Searching among crystals that contain titanium for a crystal with a set density

I search 14 crystals that contain titanium for a density of 4.5 g/cm³, within 0.2 g/cm³, calculating each candidate in turn with PBE in Quantum ESPRESSO.

The mean atomic mass of all candidates is known beforehand. It is given in the following table.

| candidate | structure | mean atomic mass (u) |
|---|---|---|
| TiVSi2 | Cmmm | 38.7 |
| TiCo6Mo | P-6m2 | 62.2 |
| ZrHfTi2Pb4O12 | Imm2 | 69.3 |
| TiNiGe | Pnma | 59.7 |
| TiVO4 | Pmn2_1 | 27.1 |
| BaTiAlBO6 | R3 | 31.9 |
| Zr2HfTiO8 | Cmm2 | 44.7 |
| Ti4C3N | R-3m | 30.2 |
| HfTiO4 | I-4m2 | 48.4 |
| ZrTiPb2O6 | Cm | 64.9 |
| ZrTi3Si4 | Cc | 43.4 |
| HfTi2CN2 | P3m1 | 52.4 |
| TiMo | Cmmm | 71.9 |
| TiIrO3 | R-3 | 57.6 |

Among crystals that contain titanium, a higher mean atomic mass has mostly gone with a higher density in earlier results, and this guides my choice. My first run is for TiMo, and the result is 7.5 g/cm³. Too high, so I move to a lower mean atomic mass and pick HfTiO4 (48.4 u). The result is 6.2 g/cm³. Above the target. A crystal with a lower mean atomic mass comes next, BaTiAlBO6 with 31.9 u, giving 4.0 g/cm³. From the last two results, a linear estimate puts the target at a mean atomic mass of about 35.6 u. Among the remaining crystals, TiVSi2 is closest with 38.7 u. It gives 4.7 g/cm³. With this crystal the search is complete after four runs.